# Volume per atom of TiW (CsCl type) as a function of biaxial strain in the (001) plane

Calculations with CP2K at the PBE level are used to find the biaxial strain in the (001) plane at which TiW (CsCl type) has a volume per atom of 15.971 Å³ ± 0.010 Å³. Runs exist for -1, -0.5, 0, +0.5 and +1 % only. Other settings are not covered.

Run 1: +0.5 %, result 16.075 Å³. The current value is too high. Since stretching a crystal usually gives it more volume, the next setting is 0 %, which gives 16.020 Å³.

A linear estimate based on the last two runs gives -0.45 %. The closest available setting is -0.5 %. It yields 15.969 Å³. This is within the tolerance, and the search ends.